Among 9 crystals that contain bromine, one with a band gap of 4.54 eV (tolerance 0.10 eV) is sought. The band gap is calculated candidate by candidate using optB86b-vdW in VASP.

For reference, the table below lists the volume per atom of every candidate from previous calculations.

| candidate | structure | volume per atom (Å³) |
|---|---|---|
| Cd2Bi2BrClO4 | Pm | 19.7 |
| WAsBr | P-3m1 | 20.2 |
| WAsBr | P3m1 | 20.1 |
| WAsBr | P6_3mc | 20.4 |
| TlBr | CsCl type | 31.1 |
| PbBr2 | Cmce | 35.6 |
| NaTiBrN | R3m | 16.1 |
| WAsBr | P-6m2 | 20.2 |
| CsBr | CsCl type | 38.9 |

The choice is guided by earlier results for crystals that contain bromine: in these, the band gap is mostly larger where the volume per atom is larger.

The search starts with WAsBr (P6_3mc), which gives 0.58 eV. Since this lies below the target, the next candidate is CsBr, with a larger volume per atom of 38.9 Å³. It gives 4.52 eV. The search is complete after two runs, as this is the crystal sought.